Among 10 crystals of two elements, which one has an effective hole mass of 2.12 mₑ, within 0.10 mₑ? PBEsol+D3(BJ) calculations in GPAW are run for one candidate at a time.

Minimum direct gap for each candidate, from earlier calculations:

| candidate | structure | minimum direct gap (eV) |
|---|---|---|
| ZnTe | zinc blende | 1.44 |
| HgF2 | fluorite | 0.94 |
| ClF3 | Cmc2_1 | 2.82 |
| Mg3P2 | P-3m1 | 1.95 |
| CdF2 | fluorite | 3.41 |
| CaI2 | Pnnm | 3.18 |
| Al2Te3 | R3 | 0.92 |
| MgSe | zinc blende | 2.66 |
| Al2S3 | R3 | 2.04 |
| Cu2O | Pn-3m | 0.59 |

For crystals of two elements, minimum direct gap and effective hole mass mostly rise together: a larger minimum direct gap, a larger effective hole mass. This guides which candidate comes next.

The search starts with MgSe. The result is 0.50 mₑ. The result is below the target. CdF2 has a larger minimum direct gap (3.41 eV) and is tried next. It gives 2.79 mₑ. The last two results, joined by a straight line, point to a minimum direct gap of about 3.19 eV. CaI2, at 3.18 eV, is the closest left. It gives 0.61 mₑ. Status: no match. Expected minimum direct gap range: 3.18 eV to 3.41 eV, from the results so far and the search rule. Untried candidates in this range: none. Closest result: CdF2, with 2.79 mₑ.